The task was to find the biaxial strain in the (001) plane at which the minimum direct gap of ZnBeTe2 (P-4m2) reached 2.06 eV, within 0.01 eV. This was determined with WC calculations in GPAW with local orbitals. All calculations used structures previously relaxed at the PBEsol level. No runs could be made outside the settings -1.5, -0.75, 0, +0.75 and +1.5 %.

At +0.75 %, the initial run yielded 2.08 eV. The result exceeded the target, and a single run did not show which way to go. A second run at 0 % gave 2.10 eV.

A linear estimate from the last two results put the target at about +1.50 %. The run was made at +1.5 %, the closest setting, and gave 2.06 eV. The result met the target of 2.06 eV within the tolerance, so no further runs were made.